My question here is simple: what biaxial strain in the (0001) plane brings the minimum direct gap of SiS2 (CdI2 type) to 2.83 eV, give or take 0.01 eV? To find out, I ran HSE06+D3 calculations in VASP. I could only run the calculations at -1.5, 0, +1.5 and +3 %, so the answer has to come from those settings.

The first calculation, at +1.5 %, comes out at 2.87 eV.

The result is too high, and I do not yet know which way to turn. At -1.5 %, I get 2.97 eV.

By a straight line through the last two points, the target should lie around +2.7 %. At +3 %, the nearest setting, the result is 2.81 eV.

Here the search comes up empty. The results for +1.5 % and +3 %, two neighbouring settings, lie on either side of the target of 2.83 eV, but both fall outside the tolerance. +3 % is the closer, giving 2.81 eV, and a straight line between the two reaches the target near +2.5 %.